## Looking among crystals that contain zinc for one with a given Young's modulus

Here 13 crystals that contain zinc are screened for a Young's modulus of 82.8 GPa, with a tolerance of 4.0 GPa, by calculating one candidate after the other with LDA in GPAW. Earlier calculations already give the volume per atom for every candidate, as listed here:

| candidate | structure | volume per atom (Å³) |
|---|---|---|
| MgZnCdHgTe4 | I-4 | 31.013 |
| ZnO | wurtzite | 11.223 |
| HfZnCu2 | Heusler | 13.619 |
| MgZnS2 | P-4m2 | 20.127 |
| ZnTe | zinc blende | 26.687 |
| ZrZnCu2 | Heusler | 13.862 |
| MgZnSn | half-Heusler | 20.539 |
| MgZnAg2 | Heusler | 15.521 |
| ZnHgSe2 | P3m1 | 24.587 |
| MgZn2CdO4 | Pmm2 | 12.191 |
| ZnCdSe2 | P-4m2 | 24.100 |
| TiZnCu2 | Heusler | 12.398 |
| CaZn3O4 | Pm-3m | 10.286 |

Since earlier results for crystals that contain zinc show that a larger volume per atom mostly comes with a lower Young's modulus, that relation is used to decide which candidate to try.

Starting with ZnO, the calculation gives 119.9 GPa. The result is too high, so a crystal whose volume per atom is larger comes next. That is MgZnAg2 (15.521 Å³), which gives 81.8 GPa. Since this meets the target value 82.8 GPa, the search is finished.